The aim is to find the strain along [1-100] under uniaxial stress that brings the volume per atom of Ru (hcp) to 13.37 Å³, to within 0.01 Å³. Calculations use HSE06 in the unnamed plane-wave code. Only the settings 0, +1.2, +2.4 and +3.6 % are available for runs.

The first run, at 0 %, gives 13.20 Å³. Next comes +2.4 %, chosen because stretching a crystal usually gives it more volume and the value so far is too low. This run gives 13.38 Å³. This lies within the tolerance of the target, so the search ends after two runs.